The aim of this part of the work was to locate the strain along [100] under uniaxial stress for which the uniaxial stress of Cs2Sn4Br5Cl5 (Cm) equals 0.308 GPa within a tolerance of 0.030 GPa. The calculations were carried out with PBE in CP2K. Since runs are possible only at -2.4, -1.2, +1.2 and +2.4 %, the answer is restricted to these values.

At +1.2 %, the initial run gives 0.161 GPa.

It is known that more stretching needs more tensile stress. As the current result was too low, this pointed to +2.4 % as the next setting, and the run there gave 0.305 GPa. This value lies within the tolerance, so the search was complete after two runs.